# Candidates for a given maximum atomic spin moment among crystals that contain titanium

It is to be found which of 9 crystals that contain titanium reaches a maximum atomic spin moment of 1.48 μB to within 0.10 μB. For this, revTPSS calculations in VASP are run on one candidate at a time. Before the values were calculated, the structures were relaxed with PBE. The density of states near the Fermi level of each candidate, as known from earlier calculations, is listed in the following table.

| candidate | structure | DOS within 0.2 eV of the Fermi level (states/eV per atom) |
|---|---|---|
| TiFeO3 | R-3 | 0.3 |
| TiVO4 | I-4m2 | 0.5 |
| TiVO4 | Imm2 | 0.3 |
| Ba2TiRuO6 | C2/m | 0.2 |
| TiNbAl2Co4 | P4/mmm | 0.4 |
| TiCo4W | F-43m | 1.5 |
| TiVO4 | Cmmm | 0.5 |
| TiCrN2 | P4/mmm | 0.3 |
| TiFeO3 | Cmcm | 0.3 |

In choosing candidates, use is made of earlier results for crystals that contain titanium, in which a smaller maximum atomic spin moment was mostly found where the density of states near the Fermi level was higher. A first calculation was made for TiVO4 (Imm2), giving 0.98 μB. To bring the result up, a candidate with a lower density of states near the Fermi level is needed. The next calculation is for Ba2TiRuO6, with a density of states near the Fermi level of 0.2 states/eV per atom, and gives 1.41 μB. The result matches the target, 1.48 μB, and this crystal is accepted. The search is completed after two runs.